Task: among 14 crystals of space group I-42m, find one with an elastic constant C12 of 25.3 GPa ± 2.0 GPa. Each candidate is calculated separately with PET-OMAD-S in UPET.

Earlier calculations give the following mean nearest-neighbour distances for the candidates.

| candidate | mean nearest-neighbour distance (Å) |
|---|---|
| Al2CuAgS4 | 2.30 |
| Mg2AlAuTe4 | 2.68 |
| TiCu2HgTe4 | 2.60 |
| NbCu3S4 | 2.27 |
| Cu2HgSiSe4 | 2.38 |
| HfCu4S4 | 2.30 |
| InCd2AgSe4 | 2.61 |
| GaAl3N4 | 1.90 |
| Cu2HgGeTe4 | 2.59 |
| Mg2AlCuSe4 | 2.45 |
| Al4SbAs3 | 2.49 |
| In2HgTe4 | 2.82 |
| Na2CdSnTe4 | 2.96 |
| VCu3S4 | 2.21 |

The mean nearest-neighbour distance serves as a guide here, since earlier results for crystals of space group I-42m show that a larger mean nearest-neighbour distance mostly comes with a lower elastic constant C12. The calculation for Na2CdSnTe4, the first candidate, yields 22.6 GPa. The value falls short of the target, so the next candidate has a smaller mean nearest-neighbour distance. In2HgTe4, at 2.82 Å, gives 24.6 GPa. This crystal is the one sought, and the search ends here.